**Finding the biaxial strain in the (0001) plane at which GeTe (R3m) reached a chosen minimum optical phonon frequency**

The aim of this part was to find the biaxial strain in the (0001) plane at which the minimum optical phonon frequency of GeTe (R3m) reached 68 cm⁻¹, within 2 cm⁻¹. To answer this, calculations were run with PBEsol in GPAW 26.7.0. Calculations could be done only for the settings -1.6, -0.8, 0, +0.8 and +1.6 %, and no values between or beyond these were available.

The first run, at 0 %, gave 78 cm⁻¹.
The value was above the target. Since one run could not show the direction, a second run was made at −1.6 %, which gave 94 cm⁻¹.
A straight line through the last two runs reached the target at about +1.00 %. The nearest available setting was +0.8 %, which gave 68 cm⁻¹.
This met the target of 68 cm⁻¹ within the tolerance, so the search was complete.